Which of 15 crystals of space group C2/m has a band gap of 1.007 eV, to within 0.060 eV? We calculate the band gap with SCAN in VASP 6.6.1, one candidate at a time. The atomic positions and cell shapes come from an earlier relaxation with PBE+D3(BJ).

The table below lists the mean atomic mass of each candidate, which is already known.

```
candidate,mean atomic mass (u)
Sb2Se3,96
NiPS3,37
InAuCl4,76
InSbTe3,124
Sb2S3,68
NbS2Br2,63
InSe,97
GaCuBr4,75
BiSe2,122
Ta2Se5,108
InS,73
Sb6Te8S,119
InTe,121
Ta2S5,75
As2Se3,77
```

For crystals of space group C2/m, earlier results suggest that mean atomic mass and band gap mostly move in opposite directions. A candidate with a higher mean atomic mass is therefore likely to have a smaller band gap, and we choose accordingly.

Starting with NiPS3, we obtain 1.599 eV.

Too high, then, and so the next candidate should have a higher mean atomic mass. We take NbS2Br2 (63 u) and find 1.582 eV.

This is too high, so we turn to a crystal with a higher mean atomic mass: InSe, whose mean atomic mass is 97 u. It gives 0.832 eV.

A linear estimate from the last two results points to a mean atomic mass of about 89 u. Of those left, Sb2Se3 is nearest at 96 u. It gives 0.264 eV.

The value for Sb2Se3 lies further from the target, which the rule of thumb did not predict. So the mean atomic mass is not all that matters, and we go on. Since we are below the target, we choose a crystal with a lower mean atomic mass. Sb2S3, at 68 u, gives 0.967 eV.

The result for Sb2S3, 0.967 eV, meets the target. Five runs were needed in all.